Finding a crystal with a chosen longitudinal speed of sound among crystals of space group C2/m

The target is a longitudinal speed of sound of 7.14 km/s, within 0.10 km/s. The candidates are 13 crystals of space group C2/m. One candidate at a time is calculated with SevenNet-0+D3(BJ) in SevenNet 0.13.0.

The candidates and their known mean atomic masses are listed below.

| candidate | mean atomic mass (u) |
|---|---|
| ScInO3 | 41.6 |
| Zr2HfSiO8 | 43.1 |
| Y2ScAlO6 | 34.6 |
| Sr2CdTeO6 | 51.1 |
| Sc5AlN6 | 28.0 |
| LuGaO3 | 58.5 |
| ScGaO3 | 32.5 |
| Na2Nb4O11 | 34.9 |
| Zn2GeSnO6 | 41.8 |
| Sr2SnPbO6 | 59.7 |
| La2YCu3O6 | 54.4 |
| AlGaCu2O4 | 36.0 |
| Cd2HgF6 | 59.9 |

Earlier results for crystals of space group C2/m show a trend. Those with a higher mean atomic mass mostly have a lower longitudinal speed of sound. This guides the choice of candidate.

The search starts with La2YCu3O6. The result is 5.07 km/s. The value is too low. The search moves to a lower mean atomic mass. For AlGaCu2O4, with 36.0 u, the result is 6.60 km/s. If the last two results are joined by a straight line, the target corresponds to a mean atomic mass of roughly 29.5 u. Among those not yet calculated, Sc5AlN6 (28.0 u) is nearest, and the result is 9.31 km/s. The last two results, joined by a straight line, suggest a mean atomic mass of about 34.4 u. Among those left, Y2ScAlO6 (34.6 u) is closest, and it gives 7.19 km/s. This crystal meets the target of 7.14 km/s. The search ends here.